### Biaxial strain in the (001) plane and the mean nearest-neighbour distance of Sn (Imma)

Using PBEsol in GPAW 26.7.0, I searched for the biaxial strain in the (001) plane at which Sn (Imma) has a mean nearest-neighbour distance of 2.925 Å, within 0.007 Å. Calculations are possible at -4.5, -3, -1.5 and 0 % only, and at no other setting.

I started at 0 %, which gives 3.011 Å.

The current value is too high. From physics, stretching a crystal usually moves its atoms apart. The next setting is therefore -1.5 %, and there the value is 2.967 Å.

A straight line through the two latest runs points to about -2.9 %. The nearest available setting is -3 %, where I obtained 2.922 Å.

The result meets the target of 2.925 Å within the tolerance, so the search ends after three runs.